# Screening films with (11-20) faces by ionisation energy

Target: an ionisation energy of 3.204 eV, within 0.100 eV. The candidates are 10 films with (11-20) faces. We run LDA calculations in SIESTA 5.4.2, one crystal after another. All calculations start from structures relaxed with PBEsol.

For each candidate, the band gap is known from earlier calculations. The table lists these values.

| candidate | crystal structure | film | band gap (eV) |
|---|---|---|---|
| AlGaInAs3(11-20) | P3m1 | 6.2 Å | 0.321 |
| Zn4TeSe2S(11-20) | P3m1 | 6.0 Å | 2.380 |
| GaInP2(11-20) | P3m1 | 4.0 Å | 1.807 |
| In5As3P2(11-20) | R3m | 8.5 Å | 1.056 |
| TaNbAg2O6(11-20) | R-3 | 10.9 Å | 1.712 |
| Sn5Se4S(11-20) | R-3m | 4.2 Å | 1.159 |
| Li4CuAuSb2(11-20) | R3m | 4.5 Å | 0.225 |
| BaSrZnAs2(11-20) | P3m1 | 8.7 Å | 0.854 |
| Y2ScAlN4(11-20) | R3m | 4.9 Å | 0.299 |
| Pb5SeS4(11-20) | R-3m | 4.2 Å | 1.619 |

In earlier results for films with (11-20) faces, candidates whose band gap is larger mostly have an ionisation energy that is higher. We rely on this when choosing.

The first candidate is TaNbAg2O6(11-20). Its ionisation energy comes out as 5.948 eV.

This is too high. So we pick a crystal with a smaller band gap: Li4CuAuSb2(11-20), at 0.225 eV. It gives 3.137 eV.

The result is close enough to the target. So this crystal is the one we wanted.